Among 12 crystals of space group P-3m1, one with a Young's modulus of 224.56 GPa, within 10.00 GPa, is sought. Candidates are calculated one at a time with PET-OMAD-S in UPET.

The formation energy of each candidate is known from earlier calculations:

| candidate | formation energy (eV/atom) |
|---|---|
| YAlInN3 | −0.8731 |
| ScGaInN3 | −0.6718 |
| In2PdSi2 | 0.0178 |
| Tl2PdSi2 | 0.1483 |
| Ga2PdSi2 | −0.0090 |
| Ca3CdHg2 | −0.5373 |
| HfNb2 | 0.0752 |
| Y3CuAu2 | −0.6504 |
| Zr2VN3 | −1.6450 |
| Ba3Zn2Cd | −0.1635 |
| LaIn2N3 | −0.2865 |
| Ti2VC3 | −0.8222 |

Among crystals of space group P-3m1, those with a higher formation energy have mostly had a lower Young's modulus in earlier results, and the choice of candidates follows this.

1. The search starts with Ca3CdHg2, whose Young's modulus comes out as 52.87 GPa.
2. Since the value is too low, the search moves to a lower formation energy: YAlInN3 (−0.8731 eV/atom), giving 231.40 GPa.

The result is within the tolerance, and this crystal is the one sought.